Which of 13 films with (110) faces has an electron affinity of 2.374 eV, within 0.100 eV? We calculate the electron affinity for one candidate at a time with PBEsol in ABINIT 10.8.3.

Before starting, we gather the band gaps of the candidates from earlier calculations, as shown in the table below.

| candidate | crystal structure | film | band gap (eV) |
|---|---|---|---|
| BaTiS4(110) | C2/c | 12.7 Å | 1.283 |
| RbH(110) | rock salt | 6.3 Å | 1.913 |
| LiSi2N3(110) | Cmc2_1 | 9.2 Å | 3.653 |
| RbBr(110) | rock salt | 14.5 Å | 3.788 |
| Zn5Se3S2(110) | – | 10 Å, S at the surface | 1.755 |
| ZnSe(110) | – | 8 Å, Se at the surface | 1.905 |
| ScAuSn(110) | half-Heusler | 4.5 Å | 0.327 |
| LiVF4(110) | I4_1/a | 6.9 Å | 0.717 |
| Ti3Sn3Se2S10(110) | – | 8 Å, Se at the surface | 0.550 |
| Zn2SeO(110) | – | 8 Å, O at the surface | 0.495 |
| NaI(110) | rock salt | 9.1 Å | 3.292 |
| Zn2SeS(110) | – | 8 Å, S at the surface | 1.913 |
| ZrHfO4(110) | I4_1/a | 5.4 Å | 2.883 |

Earlier results for films with (110) faces show that those with a larger band gap mostly have a smaller electron affinity, and we use this to guide the choice. We start with ZnSe(110), which gives 3.782 eV. Too high, so we move to a larger band gap and try NaI(110) (3.292 eV). Its result is 2.417 eV. So this is the crystal in question, and no further candidates need to be checked.